**Using pressure to steer ZrMo2 (cubic Laves) toward a chosen mean nearest-neighbour distance**

Target: a mean nearest-neighbour distance of 2.8376 Å for ZrMo2 (cubic Laves), with a tolerance of 0.0020 Å. The setting to vary is the pressure, and the calculations use r2SCAN in the unnamed plane-wave code. We can only run the calculations at 0, 2.5, 5 and 10 GPa.

First setting: 10 GPa. Result: 2.7950 Å. So far the result is too low. We know that pressure usually brings the atoms closer together, so the next run uses 5 GPa. It gives 2.8157 Å.

From the last two runs, a linear estimate points to −0.3 GPa. Rounding to the nearest available setting, we run at 0 GPa and obtain 2.8385 Å. That result is close enough to the target of 2.8376 Å, and we stop after three runs.